Search over biaxial strain in the (10-10) plane for a target mean nearest-neighbour distance of HfCo6Ge6 (P6/mmm)

Using UPET 0.3.1 with PET-MAD-S 1.6, I looked for the biaxial strain in the (10-10) plane at which the mean nearest-neighbour distance of HfCo6Ge6 (P6/mmm) came to 2.4382 Å, allowing a deviation of 0.0030 Å. Runs were possible at -1.6, -0.8, 0, +0.8 and +1.6 % and at no other settings.

At 0 %, the first result was 2.4242 Å.

Since stretching a crystal usually moves its atoms apart and the current value was too low, the next run went to +1.6 %. That run gave 2.4530 Å.

A linear estimate from the previous two points gave about +0.78 %. I ran the nearest available setting, +0.8 %, which gave 2.4386 Å.

With that run inside the tolerance, the search was complete after three runs.